To establish the pressure that gives C (diamond) a bulk modulus of 447.7 GPa (tolerance 2.0 GPa), a series of PET-OMAD-S calculations was performed with UPET. Runs are available at 0, 3, 6, 9 and 12 GPa and at no other settings.

At 0 GPa, the initial run gave a value of 424.0 GPa. The result at the limiting setting was too low, which left a single direction open for the search. The value obtained with 6 GPa was 448.2 GPa. The result is within the tolerance, and no further runs were needed. In total the search took two runs. By interpolation, the precise value of 447.7 GPa corresponds to about 5.88 GPa.